Using UPET at the PET-MAD-S 1.6 level, we searched for the strain along [11-20] under uniaxial stress giving AuSn (NiAs type) a volume per atom of 22.91 Å³, within 0.01 Å³. We can carry out calculations at -2, -1, 0, +1 and +2 %, and at no other settings.

At 0 % the result is 22.97 Å³. The current value is too high. As stretching a crystal usually gives it more volume, -1 % is the sensible next step, and it gives 22.91 Å³. This is close enough to 22.91 Å³, and the search ends after two runs.